**BaTiO3 (R3m): strain normal to the plane against biaxial strain in the (0001) plane**

For BaTiO3 (R3m), the strain normal to the plane depends on the biaxial strain in the (0001) plane. Using WC in ABINIT 10.8.3, we search for the biaxial strain in the (0001) plane that gives 0.58 %, within 0.10 %. Consider only -3, -1.5, +1.5 and +3 %, since runs at any other setting are not possible here.

We begin at +3 % and obtain -0.83 %. The current result is too low. It is known that a crystal that is stretched in a plane usually gets thinner across it. The search therefore moves to -1.5 %, which gives 0.55 %. This meets the target of 0.58 % within the tolerance. The search ends after two runs.